Which biaxial strain in the (110) plane gives TiO2 (P4_2/mnm) the wanted in-plane stress

The question is at which biaxial strain in the (110) plane the in-plane stress of TiO2 (P4_2/mnm) reaches -10.42 GPa, within 2.00 GPa. I answered it with PBEsol calculations in ABINIT. Calculations can only be done at -3, -1.5, +1.5 and +3 %.

The first run, at +3 %, gives 15.74 GPa. So far the value is too high. The next setting follows from the fact that more stretching needs more tensile stress, which points to +1.5 %. Its result is 8.50 GPa.

A straight line through the last two runs reaches the target at about -2.4 %. The nearest available setting is -3 %, which gives -21.50 GPa. Drawing a straight line through the last two results gives roughly -1.3 %. The next run is at -1.5 %, the nearest available setting, and gives -9.94 GPa. That meets the target within the tolerance, and the search ends there.